We want the strain along [100] under uniaxial stress at which the density of CoPtSi2 (Pmc2_1) reaches 9.51 g/cm³, within 0.01 g/cm³, and we find it with PET-OMat-S calculations in UPET. The settings we can actually compute are -2.4, -1.2, 0, +1.2 and +2.4 %, and that is the full list.

The first run, at 0 %, gives 9.57 g/cm³.

Right now we are too high. Here the physics helps: stretching a crystal usually lowers its density. That points us to +1.2 %, which gives 9.54 g/cm³.

Fitting a straight line to the last two results, we land at roughly +2.4 %. The closest setting is +2.4 %, and there we get 9.51 g/cm³.

That falls inside the tolerance around the target, and we are done after three runs.